The task is to find which of 11 crystals of three elements has a band gap of 3.54 eV, to within 0.09 eV. The band gap is calculated for one candidate at a time with r2SCANh in VASP 6.6.1. The geometries used here are those obtained from an earlier relaxation with PBEsol.

Each candidate's mean atomic mass is known in advance, as shown here.

| candidate | mean atomic mass (u) |
|---|---|
| ScAgF4 (P4/mmm) | 38.14 |
| TiPtGe (half-Heusler) | 105.19 |
| BaMg2P2 (P-3m1) | 49.58 |
| Sc3Si6N11 (P4bm) | 22.87 |
| CdHgS2 (P-4m2) | 94.28 |
| Ga3AlN4 (P3m1) | 36.52 |
| SnPbO3 (cubic perovskite) | 74.78 |
| Au2BiS3 (P2_1/c) | 116.52 |
| ZnHgSe2 (R3m) | 105.98 |
| Zn3Te2Se (I-4m2) | 88.39 |
| TiSiC2 (R3m) | 24.99 |

In crystals of three elements, earlier calculations show the band gap tending to be smaller when the mean atomic mass is higher. Candidates are chosen with this in mind.

First candidate: ZnHgSe2, giving a band gap of 0.79 eV. Next comes Sc3Si6N11, chosen for its lower mean atomic mass of 22.87 u because the last result was too low, and it yields 3.57 eV. That identifies the crystal sought. The search is complete after two runs.